# Selection from crystals of space group P3m1 by mean nearest-neighbour distance

Calculations with r2SCAN+rVV10 in the unnamed plane-wave code were performed for one candidate at a time, to identify which of 13 crystals of space group P3m1 has a mean nearest-neighbour distance of 2.551 Å within 0.040 Å. Known values of the mean atomic mass for the candidates are as follows.

```
candidate      mean atomic mass (u)
Mo4Te3Se3S2                      89
Ti4Te3Se3S2                      73
Ga5InN6                          46
Ti2CoNi2Si4                      43
Nb2WTe2Se2S2                     94
Mg2Zn2Cd2Se5S                    69
HfSnTe2Se2                      118
PbBr2                           122
BiPTe2                          124
Si5GeC6                          24
Si5GeC4                          26
SnSbBr                          107
Si3PbC4                          42
```

Earlier results for crystals of space group P3m1 show that those with a higher mean atomic mass mostly have a larger mean nearest-neighbour distance. This trend guided the choice of candidates.

Starting with Ga5InN6, the mean nearest-neighbour distance comes out as 1.953 Å.

This is below the target, so a crystal with a higher mean atomic mass was chosen next: Nb2WTe2Se2S2, whose mean atomic mass is 94 u. It gives 2.595 Å.

Connecting the last two results by a straight line gives a mean atomic mass of about 91 u for the target. The next candidate, Mo4Te3Se3S2 (89 u), gives 2.557 Å.

The result matches the target of 2.551 Å within the tolerance, so this is the crystal sought.